Finding the biaxial strain in the (0001) plane that gives VGaC2 (P3m1) the density I want

To find the biaxial strain in the (0001) plane at which VGaC2 (P3m1) has a density of 4.92 g/cm³ (within 0.01 g/cm³), I ran a series of PBEsol calculations with VASP. Keep in mind that the available settings are limited to -1, 0, +1 and +2 %.

A first calculation at 0 % comes out at 5.04 g/cm³. Because stretching a crystal usually lowers its density, a result that is too high points toward +2 %. Running that setting gives 4.92 g/cm³. That falls within the tolerance, so no further runs are needed.